## Which pressure gives Ni3PdSi2 (P-3m1) the volume per atom we want

The task is to find the pressure at which Ni3PdSi2 (P-3m1) has a volume per atom of 11.59 Å³, within 0.02 Å³. I use PBE calculations in GPAW for it. The available runs cover 0, 1.5, 3, 4.5 and 6 GPa, with nothing in between.

The first run, at 1.5 GPa, gives 11.84 Å³. So far the value comes out too high. I choose 4.5 GPa next because pressure lowers the volume per atom, and it gives 11.66 Å³. Going by a straight line through the last two points, the target lies at about 5.7 GPa. So I take 6 GPa, the nearest setting, which gives 11.58 Å³. This lies within the tolerance, so I stop the search.